This section identifies which of 8 crystals that contain aluminium has a band gap of 0.7 eV, within 0.1 eV. We calculated candidates one by one with PBEsol in CP2K 2026.2. Earlier calculations provide the mean nearest-neighbour distance for all candidates. The table lists them.

```
candidate    structure  mean nearest-neighbour distance (Å)
AlIn2P3           P3m1                               2.4627
Al2O3             R-3c                               1.8710
La5AlO9           P3m1                               2.3125
Al3GaPN3            Pm                               1.9643
Al4GaAs5           I-4                               2.4779
Sc3AlO6             Cm                               1.9671
Al3Ga2InAs6         Cm                               2.4857
SrAlGaGe2O8         P3                               1.8203
```

Earlier results for crystals that contain aluminium show that those with a larger mean nearest-neighbour distance mostly have a smaller band gap. We used this to guide the choice. For AlIn2P3, the first candidate, the band gap is 1.1 eV. To lower the result, we chose Al3Ga2InAs6, whose mean nearest-neighbour distance is larger (2.4857 Å). This gives 0.7 eV. Its value matches 0.7 eV within the tolerance, so this crystal is the one we looked for.